Question: which of 15 crystals that contain germanium has an elastic constant C44 of 145.4 GPa, within 6.0 GPa? We calculate the elastic constant C44 with SevenNet-l3i5 in SevenNet 0.13.0, one candidate at a time. From earlier calculations, the mean nearest-neighbour distance of each candidate is already known:

| candidate | mean nearest-neighbour distance (Å) |
|---|---|
| MgGeN2 (R-3m) | 2.10 |
| Ni4GeSn (P-6m2) | 2.44 |
| Ge4Sn (I-4m2) | 2.54 |
| La3ScGe3 (P-6m2) | 2.99 |
| MnCoNiGe (F-43m) | 2.49 |
| Mg2GeSnSe6 (R3) | 2.63 |
| GeSnC14 (P-4m2) | 1.67 |
| Ta3Co3SiGe2 (P-62m) | 2.46 |
| Si7GeC8 (R3m) | 1.90 |
| Ge3N4 (I-43d) | 1.86 |
| ZnAg2Ge (Heusler) | 2.85 |
| CuAu2Ge3 (P-3m1) | 2.61 |
| ZrGe2SnO6 (P4/mmm) | 2.20 |
| Co3PtSi3Ge (R3) | 2.37 |
| HfGe3Sn4 (P3m1) | 2.64 |

For crystals that contain germanium, earlier results point one way: a larger mean nearest-neighbour distance mostly comes with a lower elastic constant C44. The choice of candidate follows this. Ni4GeSn first. Its elastic constant C44 is 9.0 GPa. The result is below the target, so we move to a smaller mean nearest-neighbour distance. GeSnC14 has 1.67 Å and gives 231.7 GPa. On a straight line through the last two points, the target needs a mean nearest-neighbour distance of roughly 1.97 Å. Nearest among those left: Si7GeC8, at 1.90 Å. It gives 107.1 GPa. Linear estimate from the last two results: a mean nearest-neighbour distance of about 1.83 Å. The closest remaining candidate is Ge3N4 (1.86 Å). Result: 142.8 GPa. That matches the target of 145.4 GPa, so this crystal is the one, found after four runs.